Search for a target formation energy among crystals that contain gallium

A crystal with a formation energy of -0.659 eV/atom within 0.030 eV/atom is sought among 10 crystals that contain gallium. The calculations, performed one candidate at a time, employ PET-OMAD-S in UPET.

The following table gives the mean nearest-neighbour distance of the candidates, taken from previous calculations.

<table>
<tr><th>candidate</th><th>structure</th><th>mean nearest-neighbour distance (Å)</th></tr>
<tr><td>AlGaIn2N4</td><td>P3m1</td><td>1.976</td></tr>
<tr><td>YAlGa2N4</td><td>P3m1</td><td>1.962</td></tr>
<tr><td>Ga2SbAs2P</td><td>Cm</td><td>2.414</td></tr>
<tr><td>GaInSb2</td><td>P3m1</td><td>2.698</td></tr>
<tr><td>Al2Ga2SbN3</td><td>Cm</td><td>1.976</td></tr>
<tr><td>ZnGa2Se4</td><td>I-4</td><td>2.427</td></tr>
<tr><td>Ga3InAsN3</td><td>P3m1</td><td>2.036</td></tr>
<tr><td>YGa2BN4</td><td>Pm</td><td>1.799</td></tr>
<tr><td>NbGaTe2</td><td>P-3m1</td><td>2.894</td></tr>
<tr><td>AlGaInN3</td><td>Imm2</td><td>1.965</td></tr>
</table>

As earlier results for crystals that contain gallium show, candidates whose mean nearest-neighbour distance is larger usually have a formation energy that is higher as well. The search is steered by this trend.

1. For the first candidate, Al2Ga2SbN3, the calculation yields -0.430 eV/atom.
2. The result being too high, the search proceeds to YGa2BN4, whose mean nearest-neighbour distance of 1.799 Å is smaller. It returns -0.728 eV/atom.
3. Drawing a straight line through the last two points, the target corresponds to a mean nearest-neighbour distance near 1.840 Å. Of those left, YAlGa2N4 is closest at 1.962 Å, and its result is -0.924 eV/atom.
4. Contrary to the rule of thumb, YAlGa2N4 moved the result away from the target. Evidently the mean nearest-neighbour distance does not account for everything, and the search goes on. With the result too low, AlGaInN3 is selected for its larger mean nearest-neighbour distance (1.965 Å). Its calculated value is -0.656 eV/atom.

This identifies the crystal sought, and no further candidates need to be examined.